Calculations with SevenNet-l3i5+D3(BJ) in SevenNet are made one candidate at a time, to find which of 14 crystals that contain oxygen has a volume per atom of 10.09 Å³, within 0.50 Å³.

The mean atomic mass of every candidate is already known and is listed below.

| candidate | structure | mean atomic mass (u) |
|---|---|---|
| NaTa3Zn2O10 | P4/mmm | 53.54 |
| Ti3SiO8 | P3m1 | 24.97 |
| RbK2Ta3B2O12 | Amm2 | 46.01 |
| Sr4Sb2O | I4/mmm | 87.14 |
| Zr2TiPb3O9 | Amm2 | 66.39 |
| BaPb3O4 | Pm | 102.87 |
| LiNbO3 | R-3c | 29.57 |
| ScNbO4 | Cmmm | 33.64 |
| ZrHfO4 | P-4m2 | 55.62 |
| SrCaZr2O6 | P4/mmm | 40.61 |
| KNbO3 | R3m | 36.00 |
| ZrTi3O8 | C222 | 30.23 |
| MgZnAlGa3O8 | R3m | 32.42 |
| Al2PO5 | P-1 | 20.62 |

Guided by earlier results for crystals that contain oxygen, the search relies on the finding that those with a higher mean atomic mass mostly show a larger volume per atom.

To begin, RbK2Ta3B2O12 is calculated. Its volume per atom is 13.40 Å³. Since the value is above the target, MgZnAlGa3O8 follows, its mean atomic mass of 32.42 u being lower. It returns 10.33 Å³. This is the crystal the search was looking for, found after two runs.